The lattice parameter a of SnSb2O4 (R-3m) should reach 3.5154 Å, within 0.0005 Å. The pressure needed for this is found by r2SCAN+D3(BJ) calculations in the unnamed code. Runs can be made at 0, 0.5, 1 and 2 GPa and at no other settings.

A first run at 0 GPa gives 3.5261 Å. As the value is too high and pressure usually shortens the lattice parameters, the next run uses 1 GPa. The result is 3.5199 Å. A straight line through the two latest results meets the target near 1.73 GPa, so 2 GPa is run next. It gives 3.5152 Å. With the target of 3.5154 Å met within tolerance, no further run is needed. The search took three runs.